This memo reports a search for the biaxial strain in the (100) plane at which BeO (P4_2/mnm) has a median optical transition energy of 14.80 eV, to within 0.02 eV. All runs use SCAN in VASP. Runs are available only at 0, +1, +2 and +3 %.

Starting at 0 % yields 15.21 eV. The first run used the setting at one end of the range, and its value came out too high. Only settings on one side remain, so +1 % is next. It gives 15.09 eV. Drawing a straight line through the last two results puts the target near +3.4 %. At +3 %, the nearest setting available, the result is 14.80 eV. Since this is within tolerance, the search ends after three runs.